Aim: the pressure that brings the minimum optical phonon frequency of ZrO2 (P4_2/nmc) to 138 cm⁻¹, within 1 cm⁻¹. Method: PBEsol in VASP. The protocol allows runs at 0, 1.5, 3 and 6 GPa and at no other settings.

Run 1 is at 0 GPa. It gives 117 cm⁻¹. The first run, at the extreme end of the available settings, gave a result that was too low, so only the settings on one side of it remain. I continue with 3 GPa, which gives 138 cm⁻¹. The result lies within the tolerance. I end the search after two runs.